For SnO2 (Pbcn), the thickness of a film with (001) faces yielding a surface energy of 2.024 J/m² to within 0.001 J/m² is sought. Rigid-ion Morse calculations with LAMMPS are used for this purpose. Calculations were restricted to 5.3, 7.9, 10.5 and 13.1 Å.

An initial run at 13.1 Å yields 2.027 J/m².

The value from the first run at an extreme setting was found to be too high, which left settings on one side only. 10.5 Å was taken next and gave 2.024 J/m². The result falls within the tolerance, and the search was terminated at this point.